At which biaxial strain in the (0001) plane does the density of HfV5CN5 (P3m1) reach 7.92 g/cm³, within 0.02 g/cm³? I answer this question with calculations using r2SCAN in VASP. The available data are limited to the settings -3.6, -2.4, -1.2 and 0 %.

A first calculation at 0 % yields 7.66 g/cm³. The search has so far produced a value that is too low. As stretching a crystal usually lowers its density, the setting to try next is -1.2 %. Its result is 7.78 g/cm³. A straight line through the last two runs reaches the target at about -2.6 %. The nearest available setting is -2.4 %, and there I obtain 7.92 g/cm³. This meets the target of 7.92 g/cm³ within the tolerance, which concludes the search.